### Finding a crystal with a target ionisation energy among films that contain antimony

I ask which of 9 films that contain antimony has an ionisation energy of 4.94 eV, within 0.02 eV, and calculate the ionisation energy one candidate at a time with PBEsol in the unnamed plane-wave code. From earlier calculations, I have the following values of band gap for the candidates.

| candidate | crystal structure | film | band gap (eV) |
|---|---|---|---|
| GaCdSbSe(11-20) | R3m | 15.1 Å | 0.82 |
| Ga3Sb2As(110) | Cmc2_1 | 8.3 Å | 1.07 |
| In5Sb2P3(100) | Imm2 | 8.6 Å | 1.03 |
| Ga4Sb2AsN(11-20) | – | 8 Å, N at the surface | 0.29 |
| AlGa2Sb3(110) | C222_1 | 5.8 Å | 0.36 |
| ZnSb(001) | Pbca | 4.0 Å | 0.80 |
| In6SbAs2P3(10-10) | P31m | 19.2 Å | 0.51 |
| Al2Ga3Sb4As(100) | Imm2 | 8.6 Å | 0.49 |
| PbSbS2Br(100) | C2/m | 13.7 Å | 0.99 |

Since earlier results for films that contain antimony mostly pair a larger band gap with a higher ionisation energy, I use the band gap to pick which candidate to try.

1. AlGa2Sb3(110) is calculated first and gives 4.45 eV.
2. Since the value is too low, the next candidate should have a larger band gap. I take PbSbS2Br(100) (0.99 eV), which yields 5.30 eV.
3. Drawing a straight line through the two most recent results, I place the target at a band gap of about 0.72 eV. Among those left, ZnSb(001) (0.80 eV) lies nearest and gives 4.47 eV.
4. A linear estimate from the last two points gives a band gap of about 0.91 eV. I therefore calculate GaCdSbSe(11-20), with 0.82 eV the closest remaining, and get 4.95 eV.

The value agrees with 4.94 eV within the tolerance, so this crystal is the answer to the search.